The aim is to find, among 8 crystals of space group P-4m2, one whose volume per atom comes to 10.5 Å³, within 0.6 Å³. I ran revPBE in VASP for one candidate at a time.

The mean atomic mass of each candidate was already known. I list it below.

| candidate | mean atomic mass (u) |
|---|---|
| TiNbAl4CuRu | 51.66 |
| NbAlO4 | 30.65 |
| Si7Ge | 33.65 |
| TiNbAl4Cu2 | 46.97 |
| Ca2MgGe2Pb | 76.15 |
| Al2SbAs | 62.66 |
| ScNbO4 | 33.64 |
| TiNbAl4Ru2 | 56.36 |

Among crystals of space group P-4m2, the earlier calculations mostly pair a higher mean atomic mass with a larger volume per atom. I applied this rule only to crystals of space group P-4m2 when choosing the next candidate.

I calculated Ca2MgGe2Pb first. The result was 29.8 Å³. That is too high, so I moved to a crystal with a lower mean atomic mass: ScNbO4, at 33.64 u. It gave 11.2 Å³. From a linear estimate through the last two results, the target lies near a mean atomic mass of 32.04 u. The closest remaining candidate is NbAlO4, at 30.65 u. It gave 10.4 Å³. This crystal is the one I was looking for, so the search ends here.